Here the goal is a Young's modulus of 162 GPa, to within 10 GPa, among 15 crystals of three elements. I did the calculations one by one with r2SCAN in the unnamed plane-wave code.

The table below lists the volume per atom of every candidate, as known from earlier calculations.

| candidate | structure | volume per atom (Å³) |
|---|---|---|
| In2ICl | P4/mmm | 38.3 |
| NbWMo2 | P2/m | 16.2 |
| Si9Ge2Sn | Fmm2 | 22.8 |
| Ti2RuMo | P4/mmm | 15.0 |
| ThCs2F6 | P-62m | 19.4 |
| RuWSi | half-Heusler | 16.2 |
| Ti2NbAl5 | P4/mmm | 15.9 |
| ZnSnO3 | R3c | 11.2 |
| Si2GeSn | Pmm2 | 24.1 |
| YTiSn | P4/nmm | 24.1 |
| IrWGe2 | Heusler | 14.6 |
| Al4Ni3Ag | P4/mmm | 12.8 |
| PbSnS2 | P4/mmm | 25.7 |
| BeSO4 | I-4 | 11.6 |
| TaNb2C3 | R32 | 11.6 |

In earlier results for crystals of three elements, the ones with a larger volume per atom mostly had a lower Young's modulus, which is what I used here. I began with YTiSn. Its Young's modulus comes out at 110 GPa. To bring the value up, ThCs2F6 is chosen for its smaller volume per atom (19.4 Å³). Result: 48 GPa. That result for ThCs2F6 goes against the trend, so the volume per atom alone doesn't decide it. I continued from this point. To bring the value up, ZnSnO3 is chosen for its smaller volume per atom (11.2 Å³). Result: 221 GPa. The straight line through the last two points hits the target around a volume per atom of 14.0 Å³. IrWGe2 is closest among the rest, with 14.6 Å³, and gives 165 GPa. So this is the crystal I was looking for.